The question is which biaxial strain in the (0001) plane gives GaAlN2 (P3m1) a mean nearest-neighbour distance of 1.896 Å, within 0.002 Å. It is answered by calculations with PBEsol, carried out in VASP 6.6.1. Calculations are available only at the following settings: -3, -1.5, 0, +1.5 and +3 %.

Starting at 0 %, the result is 1.909 Å. The next run uses -1.5 % and gives 1.896 Å. This choice follows from the value so far being too high, since stretching a crystal usually moves its atoms apart. This is within the tolerance, and the search ends after two runs.